Search among 8 films that contain oxygen for an electron affinity of 1.211 eV, within 0.100 eV. Method: revPBE in SIESTA, one candidate per run. Before these calculations, all structures had been relaxed with PBE. Earlier calculations give the following values of band gap for the candidates.

| candidate | crystal structure | film | band gap (eV) |
|---|---|---|---|
| NiWO4(001) | P2/c | 5.0 Å | 0.23 |
| TaBiO4(110) | I4_1/amd | 10.6 Å | 2.99 |
| ZrHfO4(100) | I-4m2 | 8.0 Å | 3.90 |
| Li2WGeO6(11-20) | R-3 | 7.6 Å | 1.92 |
| La2O3(0001) | P-3m1 | 12.4 Å | 4.10 |
| SiGeN2O(100) | P2_1 | 14.5 Å | 2.97 |
| BaAu2PbO4(010) | C2/m | 3.8 Å | 0.62 |
| LiTaO3(11-20) | R3c | 7.8 Å | 3.10 |

The choice relies on earlier results for films that contain oxygen: where the band gap is larger, the electron affinity is mostly smaller. First candidate: Li2WGeO6(11-20). Its electron affinity is 5.161 eV. Too high. Next is La2O3(0001), with the larger band gap of 4.10 eV, giving 1.179 eV. This is the crystal that was sought. The search ends.